RbYS2 (R-3m): the pressure that gives a c-axis lattice thermal conductivity at 300 K of 4.1 W/(m K) within 0.1 W/(m K) is sought. Each run uses PBEsol in VASP. The available settings are 0, 0.5, 1 and 2 GPa, and no others can be run.

Starting at 0 GPa: 3.0 W/(m K). Too low on the first run, which already used an extreme setting. The search can only continue on the opposite side. 0.5 GPa gives 3.3 W/(m K). Straight-line estimate: 1.83 GPa. Next run at 2 GPa, the nearest available, returns 4.3 W/(m K). Target bracketed by 0.5 GPa and 2 GPa. At 1 GPa, in between, the result is 3.7 W/(m K). No setting meets the target. 1 GPa and 2 GPa are neighbours, and 4.1 W/(m K) lies between their results, but neither result is within tolerance. The closest is 2 GPa at 4.3 W/(m K). A straight line between the two results reaches 4.1 W/(m K) at about 1.67 GPa.